Searching crystals of space group I4mm for a crystal of given density

I looked for a crystal among 16 crystals of space group I4mm whose density is 5.4 g/cm³ to within 0.2 g/cm³, computing one at a time with PBEsol in VASP. For all candidates the mean atomic mass is known already:

| candidate | mean atomic mass (u) |
|---|---|
| Ca3NbAlO7 | 29 |
| LiLaSi3 | 46 |
| MgSnPbS3 | 74 |
| LaRuSi3 | 65 |
| CoNiRuSi6 | 43 |
| K4Li4SeS3 | 30 |
| BaIn2CoAg | 107 |
| ZrHfMoN3 | 68 |
| Hf2Ti2CrN5 | 57 |
| Li4Fe4SbAsP2 | 42 |
| IrWO5 | 65 |
| CdSnPbTe3 | 137 |
| HfTiGe2O6 | 47 |
| BaAu2AsP | 127 |
| EuPdGe3 | 95 |
| CeGaNi2As | 80 |

Among crystals of space group I4mm, those with a higher mean atomic mass have mostly had a higher density in earlier results. That guides which candidate to try.

First candidate CdSnPbTe3, result 7.4 g/cm³. Above the target. A lower mean atomic mass is tried with BaIn2CoAg (107 u), which gives 7.5 g/cm³. BaIn2CoAg breaks the rule of thumb and moves away from the target. The mean atomic mass isn't everything. Since the value is too high, the next candidate is MgSnPbS3, whose mean atomic mass is lower (74 u). Result: 5.4 g/cm³. This crystal fits, so the search stops.